## Which of the films that contain scandium reaches a given surface energy

This part of the data set asks which of 10 films that contain scandium has a surface energy of 3.098 J/m², within 0.100 J/m². The surface energy is calculated for one candidate at a time with PET-OMAD-S in UPET.

Listed below is the mean nearest-neighbour distance for each candidate, known from calculations carried out earlier.

```json
[
  {"candidate": "Sc3Al2N5(100)", "crystal structure": "C2/m", "film": "4.4 Å", "mean nearest-neighbour distance (Å)": 1.9562},
  {"candidate": "Mg2Sc(10-10)", "crystal structure": "P6_3/mmc", "film": "11.1 Å", "mean nearest-neighbour distance (Å)": 3.1374},
  {"candidate": "ScAu2(001)", "crystal structure": "I4/mmm", "film": "13.2 Å", "mean nearest-neighbour distance (Å)": 2.8522},
  {"candidate": "ScTaB2(100)", "crystal structure": "Pmn2_1", "film": "6.3 Å", "mean nearest-neighbour distance (Å)": 2.0439},
  {"candidate": "Sc4AlN5(100)", "crystal structure": "C2/m", "film": "18.0 Å", "mean nearest-neighbour distance (Å)": 2.1059},
  {"candidate": "LuScBiSb(11-20)", "crystal structure": "R3m", "film": "4.3 Å", "mean nearest-neighbour distance (Å)": 2.8497},
  {"candidate": "ScSb(001)", "crystal structure": "rock salt", "film": "14.7 Å", "mean nearest-neighbour distance (Å)": 2.8610},
  {"candidate": "ScVSi2(100)", "crystal structure": "Pmn2_1", "film": "3.6 Å", "mean nearest-neighbour distance (Å)": 2.4603},
  {"candidate": "ScSe(001)", "crystal structure": "rock salt", "film": "10.9 Å", "mean nearest-neighbour distance (Å)": 2.6551},
  {"candidate": "SrScSi2Sn2(010)", "crystal structure": "Amm2", "film": "8.5 Å", "mean nearest-neighbour distance (Å)": 2.8296}
]
```

Among films that contain scandium, earlier results suggest that the surface energy mostly falls as the mean nearest-neighbour distance rises. The search uses this to choose the next candidate. The search begins with ScSe(001), which gives 0.437 J/m². The last result is too low, so a crystal with a smaller mean nearest-neighbour distance is next: Sc3Al2N5(100), whose mean nearest-neighbour distance is 1.9562 Å. It gives 3.247 J/m². A linear estimate from the last two results places the target near a mean nearest-neighbour distance of 1.9933 Å. The closest remaining candidate is ScTaB2(100), at 2.0439 Å. It gives 2.961 J/m². This search did not find a matching crystal in three runs. Its results, read together with the search rule, place the wanted mean nearest-neighbour distance between 1.9562 Å and 2.0439 Å. No untried candidate has a mean nearest-neighbour distance within those bounds. The closest value obtained was 2.961 J/m², for ScTaB2(100).